The aim is to find the share of Se replaced by S at which SrSe (rock salt) attains a density of 4.38 g/cm³, to within 0.05 g/cm³. Calculations with PET-OMAD-S+D3(BJ) in UPET 0.3.1 provide the answer. We restrict the runs to 0, 25, 50, 75 and 100 %, and no intermediate settings are computed.

The search starts at 75 %, where the result is 4.14 g/cm³.
This is too low, and a single run does not show which way to go, so a second run follows at 100 %. It gives 3.88 g/cm³.
From the last two runs, a linear estimate gives about 52 %. The nearest setting we can use is 50 %, which yields 4.39 g/cm³.
With this result inside the tolerance, the search concludes.